This search covers 10 crystals of space group P-4m2 that contain nitrogen. The aim is a band gap of 0.386 eV, within 0.080 eV, calculated with PBEsol in Quantum ESPRESSO 7.5, one crystal after another. Before these calculations, another method, PBE, relaxes the crystal structures.

Known beforehand for all candidates, the mean atomic mass is:

```
candidate  mean atomic mass (u)
ScGaN2                    35.67
AlInAs2N4                 43.46
YGaN2                     46.66
Mn3IrN                    74.21
B2PN                      16.65
Al2GaInN4                 36.82
GaAlN2                    31.18
ScAlN2                    24.99
AlInB2N4                  27.43
GaSbN2                    54.87
```

The choice follows a trend from earlier results: in crystals of space group P-4m2 that contain nitrogen, the mean atomic mass and band gap mostly move in opposite directions, so a higher mean atomic mass points to a smaller band gap.

Starting candidate ScAlN2. Result: 2.071 eV.

Since the value is too high, we try YGaN2, which has a higher mean atomic mass (46.66 u). Result: 0.330 eV.

That matches 0.386 eV, and the search ends with this crystal after two runs.